I looked for one of 17 crystals that contain cobalt with a Young's modulus of 228 GPa within 8 GPa, calculating the candidates one by one with PET-OMat-S in UPET 0.3.1.

Earlier calculations already give us the volume per atom for every candidate, listed here:

```
candidate    structure  volume per atom (Å³)
CoPt2RuSi4          Pm                 14.05
Fe3Co5B4          Amm2                  8.79
Co2Ni3Cu3        P-4m2                 11.16
CoRu4             R-3m                 13.31
FeCoB               Cm                  8.85
InCo3O6             R3                  9.69
Ta3Co3RuGe          R3                 14.67
CoCuAg            P3m1                 13.64
Co3PdSi4            Pm                 12.57
MnFe2CoNi8      P4/mmm                 11.10
Co3NiSi2        P2_1/m                 10.70
Ti2NbCo4Ag        P2/m                 13.56
Mn3Zn2Co6Sb      P-3m1                 12.07
Fe9Co5Ni2       P4/mmm                 11.51
MnCoSb6           C2/m                 24.71
FeCo2Ni           P3m1                 11.00
ZrCo6SiGe5       P-6m2                 13.07
```

For crystals that contain cobalt, previous results suggest that where the volume per atom is larger, the Young's modulus is mostly lower. I let that guide the search.

1. The first candidate was Ti2NbCo4Ag, with a Young's modulus of 136 GPa.
2. Being below the target, this pointed towards a smaller volume per atom, so I took FeCoB next, with a volume per atom of 8.85 Å³, and got 317 GPa.
3. A straight line through the last two results puts the target at a volume per atom of about 11.17 Å³. Of those left, Co2Ni3Cu3 comes nearest with 11.16 Å³, and it gave 193 GPa.
4. A linear estimate from the last two points suggests a volume per atom of roughly 10.51 Å³. The closest remaining candidate is Co3NiSi2 at 10.70 Å³, which gave 257 GPa.
5. With the result too high, I turned to MnFe2CoNi8, which has a larger volume per atom (11.10 Å³), and obtained 231 GPa.

So this is the crystal in question, and the search ended after five runs.